There are 13 crystals of space group P-6m2 that contain nitrogen to choose from. The target is an elastic constant C13 of 213 GPa, with a tolerance of 6 GPa. The candidates are calculated one after another with PET-MAD-S 1.6 in UPET 0.3.1. Earlier calculations provide the formation energy of all candidates. These values are listed below.

| candidate | formation energy (eV/atom) |
|---|---|
| Nb4VC2N3 | -0.97 |
| Ta2Nb3N5 | -1.37 |
| HfInN2F | -1.06 |
| HfTiN2 | -1.89 |
| La2TiS2N2 | -1.51 |
| Ta2NbN3 | -1.36 |
| HfMo2N3 | -0.81 |
| HfTaNb2N4 | -1.48 |
| La2HfS2N2 | -1.70 |
| ZrTaN2 | -1.64 |
| La2VMoN4 | -0.96 |
| Hf2Mo2CN3 | -0.88 |
| La2ZrS2N2 | -1.70 |

The choice of candidate follows earlier results. For crystals of space group P-6m2 that contain nitrogen, the formation energy and the elastic constant C13 mostly rise together.

1. The first crystal to be calculated is La2TiS2N2. It gives 27 GPa.
2. This is too low. The next choice is HfMo2N3, which has a higher formation energy of -0.81 eV/atom. Its result is 214 GPa.

This crystal meets the target. No further candidates need to be checked.